Which of 15 single layers that contain fluorine has a band gap of 4.07 eV, to within 0.20 eV? The band gap is calculated for one candidate at a time, with PBEsol in VASP. Earlier calculations have already provided the mean nearest-neighbour distance for all the candidates, which are listed here.

```
candidate  mean nearest-neighbour distance (Å)
RbF                                      2.746
KF                                       2.599
SrBiTe2F                                 2.764
VCrF6                                    1.923
InBiPF                                   2.527
YF                                       2.348
SrBiSe2F                                 2.629
Ba3SrI4F4                                2.866
SrBiO2F                                  2.256
NiIF                                     2.320
CsF                                      2.864
TiF3                                     1.976
SrBiS2F                                  2.544
GeSnI2F2                                 2.665
Zr3Cl2F4                                 2.313
```

Previous work on single layers that contain fluorine shows that a larger mean nearest-neighbour distance mostly comes with a larger band gap, which gives us a sensible order in which to try the candidates.

1. For NiIF, the first candidate, the calculated band gap is 0.00 eV.
2. Too low. A larger mean nearest-neighbour distance should help, so Ba3SrI4F4 is next, with a mean nearest-neighbour distance of 2.866 Å. It gives 4.10 eV.

The target of 4.07 eV is met within the tolerance, so this is the crystal we wanted.